This section describes a search among 12 crystals of space group P-3m1 for an effective hole mass of 1.37 mₑ, within a tolerance of 0.05 mₑ. Each candidate was calculated in turn with LDA as implemented in CP2K 2026.2. We did not relax the structures again. They had already been relaxed with PBEsol. Below, the candidates are listed together with their band gap from earlier calculations.

| candidate | band gap (eV) |
|---|---|
| Sc2GaN3 | 0.684 |
| ScGaCu2O4 | 0.926 |
| YScAl2O6 | 3.887 |
| CaMg2Sb2 | 0.754 |
| ScAl2InO6 | 2.848 |
| YGa2InO6 | 1.815 |
| ScAlCu2O4 | 1.833 |
| Mg4ZnCdO6 | 2.033 |
| La2SO2 | 2.791 |
| CaZn2As2 | 0.391 |
| ScInN2 | 0.567 |
| La2SeO2 | 2.145 |

In earlier results for crystals of space group P-3m1, the band gap and the effective hole mass mostly rise together, so that a larger band gap goes with a larger effective hole mass. We use this to pick candidates. A first calculation for ScAl2InO6 gives 1.55 mₑ. The value lies above the target. A crystal with a smaller band gap is therefore next: La2SO2, whose band gap is 2.791 eV. It gives 1.35 mₑ. This crystal therefore meets the requirement, and no further candidates need to be calculated.